# Matching a wanted change in volume per atom within barium-doped crystals

This section looks for a change in volume per atom of 1.65 %, within 0.20 %, among 10 barium-doped crystals. We compute the change in volume per atom of each candidate separately, with PBE in VASP.

The following table lists the distance to the site's neighbours of the candidates. All values come from earlier calculations.

<table>
<tr><th>candidate</th><th>crystal structure</th><th>defect</th><th>mean distance to neighbours (Å)</th></tr>
<tr><td>CsMgCl3</td><td>P6_3/mmc</td><td>Ba-doped, cell of 30 atoms</td><td>3.74</td></tr>
<tr><td>LuSc2N3</td><td>Immm</td><td>Ba-doped, cell of 30 atoms</td><td>2.54</td></tr>
<tr><td>LuY3O6</td><td>R3</td><td>Ba-doped, cell of 30 atoms</td><td>2.70</td></tr>
<tr><td>SrCl2</td><td>fluorite</td><td>Ba-doped, cell of 24 atoms</td><td>3.14</td></tr>
<tr><td>RbLuSe2</td><td>R-3m</td><td>Ba-doped, cell of 28 atoms</td><td>3.35</td></tr>
<tr><td>KNaTiF6</td><td>F-43m</td><td>Ba-doped, cell of 36 atoms</td><td>2.89</td></tr>
<tr><td>SrBe3O4</td><td>P-62c</td><td>Ba-doped, cell of 48 atoms</td><td>2.93</td></tr>
<tr><td>RbKH2</td><td>R-3m</td><td>Ba-doped, cell of 28 atoms</td><td>2.77</td></tr>
<tr><td>CsKF2</td><td>P4/mmm</td><td>Ba-doped, cell of 32 atoms</td><td>2.65</td></tr>
<tr><td>Rb</td><td>bcc</td><td>Ba-doped, cell of 32 atoms</td><td>4.87</td></tr>
</table>

In earlier results for barium-doped crystals, the distance to the site's neighbours and the change in volume per atom mostly move in opposite directions. A larger distance to the site's neighbours thus points to a smaller change in volume per atom. This guides the choice. The search begins with Ba-doped RbLuSe2, which gives a change in volume per atom of -1.56 %. Too low. The next candidate should have a smaller distance to the site's neighbours. Ba-doped LuSc2N3, at 2.54 Å, gives 4.24 %. By a straight line through the last two results, the target needs a distance to the site's neighbours of about 2.90 Å. We pick Ba-doped KNaTiF6, whose distance to the site's neighbours of 2.89 Å is closest. It gives 0.55 %. The last two results suggest, on a straight line, a distance to the site's neighbours of about 2.79 Å. So Ba-doped RbKH2 comes next, with 2.77 Å. It gives 1.21 %. This is too low. So a crystal with a smaller distance to the site's neighbours is next: Ba-doped CsKF2, with a distance to the site's neighbours of 2.65 Å. It gives 1.51 %. This is the crystal that was looked for. The search took five runs.